We want the thickness of a film with (100) faces at which TiSi (Cmmm) has a work function of 3.980 eV, within 0.006 eV. To find it, runs are made with PBEsol in GPAW. A run may be requested at 5.4, 9.1, 12.7 and 16.3 Å, but not at any other setting.

At 16.3 Å, the starting point, the result is 3.866 eV. With the first run already at an end of the range and its value too low, there was just one direction left to go. Moving that way to 12.7 Å gave 3.893 eV.

The last step went the right way but not far enough, so the next run is at 5.4 Å, further on. It gives 3.982 eV. The result falls within the tolerance, so no further runs are needed. In all, three runs were made.